# Identifying a crystal with a set electron affinity among films with (11-20) faces

Which of 8 films with (11-20) faces has an electron affinity of 4.174 eV, within 0.050 eV? We calculate electron affinity for one candidate at a time, at the LDA level with VASP 6.6.1. All structures had previously been relaxed at the PBEsol level.

Previously calculated values of the band gap for all candidates are collected in the table that follows.

```
candidate         crystal structure             film  band gap (eV)
SrCdSnH2(11-20)                P3m1           11.9 Å           0.32
AlInP2(11-20)                   R3m            8.0 Å           1.35
Si2GeSn(11-20)                 P3m1  4.0 Å, H-capped           2.42
CuH(11-20)                 wurtzite            7.1 Å           0.75
GaSb(11-20)                wurtzite           12.9 Å           0.63
Si(11-20)                  P6_3/mmc  3.8 Å, H-capped           2.92
AlIn2AsP2(11-20)               P3m1            6.1 Å           0.50
GeSnPbC(11-20)                 P3m1            8.1 Å           0.37
```

Within films with (11-20) faces, previous results link a larger band gap mostly to a smaller electron affinity. The next candidate is chosen with this in mind.

For Si(11-20), the first candidate, the calculated electron affinity is 2.862 eV.

Since the value is too low, CuH(11-20) is tried next, having a smaller band gap of 0.75 eV. It yields 4.048 eV.

From a straight line through the two latest points, the target lies near a band gap of 0.52 eV. We calculate AlIn2AsP2(11-20), at 0.50 eV, and obtain 4.984 eV.

Next comes GaSb(11-20), whose band gap of 0.63 eV is closest to the linear estimate of 0.72 eV. Its result is 4.176 eV.

At 4.176 eV, the value for GaSb(11-20) satisfies the target.